At which biaxial strain in the (11-20) plane does the band gap of Sc2AlGaO6 (P-6m2) come to 3.45 eV, within 0.01 eV? Calculations with PBEsol in VASP answer this. No values are stored for settings other than -3.6, -2.4, -1.2 and 0 %.

The first run, at -2.4 %, gives 3.37 eV. At this point the value is too low. To find out which way to go, a run at 0 % is added, and it gives 3.17 eV. By a linear estimate from the last two runs, the target lies at about -3.4 %. Running at -3.6 %, the nearest available setting, gives 3.45 eV. This is within the tolerance, so the search ends here.